# Which of the point defects in crystals that contain yttrium has the wanted defect formation energy

The defect formation energy of 14 point defects in crystals that contain yttrium is not yet known. One with 14.07 eV, within 0.50 eV, is wanted. They are calculated one at a time with SevenNet-l3i5+D3(BJ) in SevenNet 0.13.0. Earlier calculations give the outward shift of the neighbours for each candidate. They are listed below.

```
candidate,crystal structure,defect,mean outward shift of neighbours (Å)
YNbGe2O8,I-4,"Ge vacancy (site 1 of 2), cell of 23 atoms",0.1
Y2O3,Ia-3,"Y vacancy (site 1 of 2), cell of 39 atoms",0.2
LaYAl2O6,R32,"Al vacancy, cell of 39 atoms",0.1
YGaSe3,P3m1,"Se vacancy (next to 3 Ga), cell of 34 atoms",-0.1
La2LuY3O9,P3m1,"O vacancy (site 6 of 9), cell of 44 atoms",0.0
LaLuY2O6,Pm,"O vacancy (next to 2 La and 2 Y), cell of 29 atoms",0.0
Y2Si2O7,C2/m,"Y vacancy, cell of 32 atoms",0.3
YSc4InN6,C2,"In-on-Sc antisite (site 1 of 4), cell of 36 atoms",0.0
YSc3InN5,Imm2,"Sc vacancy (site 2 of 3), cell of 29 atoms",0.2
LaYO3,P3m1,"O vacancy (3-fold site), cell of 29 atoms",0.0
Y3Sc4InN8,Pmmm,"Y-on-Sc antisite, cell of 32 atoms",0.1
YScInN3,Pmmm,"In vacancy (site 2 of 2), cell of 23 atoms",0.1
NaLiY2Se4,C2/m,"Li vacancy, cell of 31 atoms",0.0
YSc2In2N5,R-3m,"N vacancy (next to 6 Sc), cell of 29 atoms",0.1
```

Earlier results on point defects in crystals that contain yttrium give a trend. Where the outward shift of the neighbours is larger, the defect formation energy is mostly higher. The choice of candidate follows it. The search starts with the Ge vacancy in YNbGe2O8, whose defect formation energy is 10.17 eV. This is below the target. A candidate with a larger outward shift of the neighbours is needed, and the Y vacancy in Y2O3 (0.2 Å) is chosen. It gives 14.06 eV. This crystal meets the target of 14.07 eV. The search stops here.